We wanted to find the biaxial strain in the (001) plane at which the density of InCuSe2 (P-4m2) came to 5.697 g/cm³, within 0.008 g/cm³, and answered this with r2SCAN calculations in GPAW. The available settings were -2, -1, 0, +1 and +2 %, and no calculations were made between or beyond them.

The search started with a run at +1 %, which gave 5.637 g/cm³. Given a value that was too low, and given that stretching a crystal usually lowers its density, the search moved to -1 %. The calculation returned 5.713 g/cm³.

The results at -1 % and +1 % enclosed the target, so 0 % was chosen next. This gave 5.672 g/cm³. We found that the target of 5.697 g/cm³ fell between the results for -1 % and 0 %, which were adjacent settings. Neither was within the tolerance. The best available setting was therefore -1 %, with 5.713 g/cm³, and a straight line between the two results suggested about -0.6 %.